## Search over biaxial strain in the (001) plane for a chosen density of MgGeO3 (Pnma)

Target: a density of 5.10 g/cm³ for MgGeO3 (Pnma), within 0.01 g/cm³. Setting varied: biaxial strain in the (001) plane. Each run is calculated with rigid-ion Morse in LAMMPS. Calculations can be performed at -0.5, 0, +0.5 and +1 % only.

The search starts at 0 %, where the result is 5.12 g/cm³. It is known that stretching a crystal usually lowers its density. As the value so far is too high, +0.5 % is the appropriate next setting. It yields 5.09 g/cm³. This is within the tolerance of the target, and the search ends after two runs.